At what biaxial strain in the (010) plane does SnSe (Cmcm) reach a mean nearest-neighbour distance of 2.7336 Å, within 0.0020 Å? Calculations with rev-vdW-DF2 in VASP 6.6.1 can answer that, as follows. The set of settings is fixed at -2, -1, 0, +1 and +2 %, and runs outside that set are not possible.

The first calculation is at 0 % and yields 2.7418 Å.

This is too high. One run does not show which direction to move in, so the second run is at +2 %, giving 2.7264 Å.

Drawing a straight line through the last two points puts the target near +1.1 %. I used +1 %, the closest available setting, and got 2.7336 Å.

This result is close enough to 2.7336 Å, and the search ends after three runs.